Pressure needed for a chosen mean nearest-neighbour distance in ZnPb2Te3 (I4/mmm)

Question: at which pressure does the mean nearest-neighbour distance of ZnPb2Te3 (I4/mmm) reach 2.9272 Å, within 0.0006 Å? We answer this with PBE calculations in CP2K 2026.2. The list of possible settings is fixed: 0, 0.5, 1 and 2 GPa. Runs at other settings are not possible.

At 0 GPa, the first calculation gives 2.9310 Å. The search stands at a value that is too high. It is known that pressure usually brings the atoms closer together. Following that, the next setting is 0.5 GPa. It gives 2.9289 Å. A straight line through the last two runs reaches the target at about 0.90 GPa. The nearest available setting is 1 GPa, which gives 2.9257 Å. 0.5 GPa and 1 GPa are neighbours among the available settings. Their results bracket the target of 2.9272 Å. Neither result is close enough. The better of the two is 1 GPa, which gives 2.9257 Å. On a straight line between them, the target would sit at about 0.77 GPa.